Here is our question. Which of 12 crystals of space group Fm-3m has a volume per atom of 15.5 Å³, within 1.0 Å³? We calculate the volume per atom for one candidate at a time, using PBE in VASP. Before starting, look at the mean atomic mass. The table gives it for all candidates.

| candidate | mean atomic mass (u) |
|---|---|
| Cs2SnI6 | 127.33 |
| WHCl6 | 49.69 |
| As | 74.92 |
| K3Ge | 47.48 |
| MoP3 | 47.22 |
| Sc3Pd | 60.32 |
| Mg2AlCoC6N6 | 18.16 |
| Bi3F | 161.48 |
| Sc3Re | 80.27 |
| Ti8H | 42.66 |
| Mg7Cl | 25.70 |
| LiSb7 | 107.41 |

We can use earlier results for crystals of space group Fm-3m. In these, a higher mean atomic mass usually comes with a larger volume per atom. So the mean atomic mass helps us choose.

Let us begin with As. Its volume per atom is 22.8 Å³. The value lies above the target. The next candidate should have a lower mean atomic mass. Ti8H has 42.66 u, and it gives 15.6 Å³. Here we have found the crystal we were looking for. No more candidates need checking.